Picking a crystal with a set maximum zone-centre phonon frequency without LO shift from crystals of four elements

Which of 15 crystals of four elements has a maximum zone-centre phonon frequency without LO shift of 833.0 cm⁻¹, within 30.0 cm⁻¹? The maximum zone-centre phonon frequency without LO shift is calculated for one candidate at a time, with SevenNet-l3i5 in SevenNet 0.13.0. Below, the mean nearest-neighbour distance of each candidate is given as found in earlier calculations.

```
candidate           mean nearest-neighbour distance (Å)
BaHfAl2O6 (P4/mmm)                                2.007
AlGa2BN4 (Pm)                                     1.757
Ni3IrSi3Ge (Pm)                                   2.335
BeHg2Te2Se (I-4m2)                                2.613
ZrHfNb2O8 (P-4m2)                                 2.053
LaSn2PbO6 (R32)                                   2.214
MnCu2SiS4 (Pmn2_1)                                2.222
LuYNi4Si4 (C2/m)                                  2.436
MgBeSi2As4 (I-4)                                  2.360
Hf2SiGeO8 (I-4)                                   1.798
Mg2SnPBr3 (P4/mmm)                                2.801
LaYAl2O6 (R32)                                    2.005
Ca2ZrSnO6 (P4/mmm)                                2.215
VSi2BiS2 (P4mm)                                   2.576
BaCuSnSe4 (I4mm)                                  2.760
```

For crystals of four elements, earlier results suggest that the mean nearest-neighbour distance and the maximum zone-centre phonon frequency without LO shift tend to move in opposite directions. Candidates with a larger mean nearest-neighbour distance are therefore expected to have a lower maximum zone-centre phonon frequency without LO shift.

We start with LaSn2PbO6, which gives 427.7 cm⁻¹. Since the value is too low, we turn to Hf2SiGeO8, with a smaller mean nearest-neighbour distance of 1.798 Å. The result is 813.5 cm⁻¹. With this result, the search has found its crystal after two runs.